Target: a Fermi velocity of 11.20 ×10⁵ m/s ± 0.04 ×10⁵ m/s for Li2GaAu (F-43m). Parameter varied: pressure. Method: LDA, SIESTA. The protocol allows calculations at 0, 5, 10 and 15 GPa and at no intermediate or further settings.

First setting: 15 GPa. Result: 11.41 ×10⁵ m/s. The first run used an end setting of the range and its result was too high, so only settings on one side remain. The next is 5 GPa, which gives 11.00 ×10⁵ m/s. Drawing a straight line through the two latest results puts the target near 9.9 GPa, so the next run is at 10 GPa. It gives 11.22 ×10⁵ m/s. The result agrees with the target of 11.20 ×10⁵ m/s to within the tolerance, so the search is complete after three runs.